Which of 9 crystals of space group I-4m2 that contain silicon has a density of 3.82 g/cm³, to within 0.20 g/cm³? To answer this, the density is calculated with AM05 in VASP for one candidate at a time.

The following table lists the candidates together with their known mean atomic mass.

| candidate | mean atomic mass (u) |
|---|---|
| TiWMo2Si8 | 54.02 |
| SiGe | 50.36 |
| Hf2TiSiO8 | 46.74 |
| TiSiO4 | 23.32 |
| SiPb | 117.64 |
| VWMo2Si8 | 54.28 |
| TaWMo2Si8 | 65.11 |
| BaMgSi3 | 49.18 |
| NbWMo2Si8 | 57.78 |

The choice is guided by a trend in earlier results for crystals of space group I-4m2 that contain silicon: those with a higher mean atomic mass mostly show a higher density.

The first calculation, for NbWMo2Si8, gives a density of 7.12 g/cm³. The result lies above the target. A candidate with a lower mean atomic mass is therefore selected, namely Hf2TiSiO8, at 46.74 u, and its calculation yields 6.84 g/cm³. To lower the result, the search moves to a lower mean atomic mass, selecting TiSiO4 (23.32 u). The value obtained is 3.84 g/cm³. This identifies the crystal sought, and the search concludes after three runs.